### Finding a crystal with a set maximum zone-centre phonon frequency without LO shift among crystals that contain niobium

Among 13 crystals that contain niobium, we look for one with a maximum zone-centre phonon frequency without LO shift of 245.89 cm⁻¹, within 20.00 cm⁻¹. The maximum zone-centre phonon frequency without LO shift is calculated with MACE-MPA-0 in MACE for one candidate after another. For each candidate, the table lists the mean nearest-neighbour distance from earlier calculations.

```
candidate   structure  mean nearest-neighbour distance (Å)
NbIr2WO8         Pmmm                                2.035
HfNbO4           R-3m                                2.187
NbCr2N3          Immm                                2.052
HfNb3S8          Cmmm                                2.446
Ti3NbO8          Pmm2                                1.891
LuNbSi2O8       I-4m2                                1.729
Ta3NbS10         P4mm                                2.333
Ta2NbW3          Cmm2                                2.771
BaZrNbPbO6       Pmmm                                2.248
Ta2NbVC3          R3m                                2.164
TaNb7C8          P2/m                                2.241
Sr2NbSnO6        I4/m                                2.179
TiNbSe4          Cmmm                                2.529
```

Among crystals that contain niobium, a larger mean nearest-neighbour distance has mostly gone together with a lower maximum zone-centre phonon frequency without LO shift in earlier results, and this guides our choice.

Our first candidate, Ta2NbW3, has a maximum zone-centre phonon frequency without LO shift of 189.02 cm⁻¹. The result is below the target. We therefore try TiNbSe4, with a smaller mean nearest-neighbour distance of 2.529 Å, and obtain 244.57 cm⁻¹. That is close enough to the target of 245.89 cm⁻¹, so this crystal is our answer.